Which of the 14 crystals of three elements has a density of 4.7 g/cm³, give or take 0.2 g/cm³? I checked one candidate at a time with r2SCAN calculations in GPAW.

For guidance I had the mean atomic mass of all candidates already, as in this table.

| candidate | structure | mean atomic mass (u) |
|---|---|---|
| Ba3Nb2O8 | R-3m | 55.8 |
| ZrVP | Pnma | 57.7 |
| Li2AgSb | Heusler | 60.9 |
| Li6CS | P-6m2 | 10.7 |
| Nb2PtRu | P4/mmm | 120.5 |
| Zn2PCl | P-6m2 | 49.3 |
| Ge2TeS | P4/mmm | 76.2 |
| Zn2CdO3 | P3m1 | 48.5 |
| RbGeI3 | cubic perovskite | 107.8 |
| Pb2SO | Pmma | 115.6 |
| ZrMoSi | P-62m | 71.8 |
| Si3GeO8 | Pmmm | 23.7 |
| CrRu2Si | Heusler | 70.6 |
| Ga3TlS4 | I422 | 67.7 |

Among crystals of three elements, a higher mean atomic mass has mostly gone with a higher density in earlier results. That steered which candidate I picked next.

Nb2PtRu came first and gave 12.5 g/cm³. Since the result was too high, I moved to a crystal with a lower mean atomic mass, Si3GeO8 (23.7 u), and got 4.8 g/cm³. This one fits, and the search ended after two runs.